### Identification of a crystal with a given formation energy among crystals that contain bismuth

This section searches 9 crystals that contain bismuth for a formation energy of -2.669 eV/atom within 0.100 eV/atom, calculating one candidate at a time with PBEsol in CP2K 2026.2. Values of the mean nearest-neighbour distance are available for every candidate from prior calculations. They are given in the table.

```
candidate             mean nearest-neighbour distance (Å)
NbBiO2 (R-3m)                                        2.36
Bi3SbTe5Se (Cm)                                      3.04
La4BiSb3 (Pm-3m)                                     3.26
VFeBi (half-Heusler)                                 2.56
TiBiO3 (R-3c)                                        2.10
Ba2TaBiO6 (C2/m)                                     2.17
AlInBiP (R3m)                                        2.52
Lu2BiN (P4/nmm)                                      2.43
Ba2TaBiO6 (Fm-3m)                                    2.23
```

The selection relies on a trend found earlier for crystals that contain bismuth: a larger mean nearest-neighbour distance mostly accompanies a higher formation energy.

The search begins with NbBiO2. Its formation energy is -1.533 eV/atom. Being above the target, the result points to a crystal with a smaller mean nearest-neighbour distance. For Ba2TaBiO6 (C2/m), with 2.17 Å, the calculation gives -2.656 eV/atom. With this result the search among the crystals is complete, after two runs.